# Finding the biaxial strain in the (010) plane that gives CaZn3O4 (Amm2) a chosen density

Let me now determine at which biaxial strain in the (010) plane the density of CaZn3O4 (Amm2) equals 4.519 g/cm³ to within 0.007 g/cm³. I calculate it with MACE-MPA-0+D3(BJ), running MACE. The runs I have available cover -2, -1, 0, +1 and +2 % and nothing in between.

To start, I take 0 % and get 4.479 g/cm³.

The current result is too low. I use the fact that stretching a crystal usually lowers its density, so -1 % is the natural next step. It gives 4.515 g/cm³. That meets the target 4.519 g/cm³ within the tolerance, and I stop.